We determine, through calculations with PET-MAD-S 1.6 in UPET, the biaxial strain in the (001) plane at which the in-plane stress of Si5SnC6 (Pm) equals -7.935 GPa within 0.800 GPa. Runs were possible at -1.5, -0.75, +0.75 and +1.5 % and at no other settings, which limits the question to these points.

At -0.75 %, the initial run gives -3.841 GPa. The value so far was too high. Because more stretching needs more tensile stress, the next run used -1.5 %, which gave -8.052 GPa. The result falls within the tolerance, which ends the search after two runs.